**Picking a crystal by its band gap from among crystals that contain gallium**

Which of 11 crystals that contain gallium has a band gap of 2.35 eV, within 0.10 eV? I calculated the band gap with BLYP in SIESTA, one candidate at a time. All structures were first relaxed with PBEsol, and the calculations start from those.

The mean atomic mass is already known for all candidates, as listed here:

| candidate | mean atomic mass (u) |
|---|---|
| Y2GaInO6 (P-6m2) | 46 |
| GaInSe2 (I222) | 86 |
| AlGaIn2O6 (P-6m2) | 42 |
| AlGaIn2Se6 (P-6m2) | 80 |
| Ga5AsP2N2 (I-4m2) | 51 |
| GaInO3 (R32) | 47 |
| GaAlN2 (P-4m2) | 31 |
| ScGaGeTe4 (I-4m2) | 100 |
| GaIn2N3 (P3m1) | 57 |
| MgScGaO4 (R3m) | 29 |
| AlGaIn2S6 (P-6m2) | 52 |

For crystals that contain gallium, earlier results show a clear tendency: a higher mean atomic mass mostly comes with a smaller band gap. I let this guide the choice. I began with GaInSe2 and got 0.00 eV. The value is too low, so the next candidate has a lower mean atomic mass: Y2GaInO6, at 46 u, giving 2.38 eV. This crystal fits the target of 2.35 eV, and I stopped there after two runs.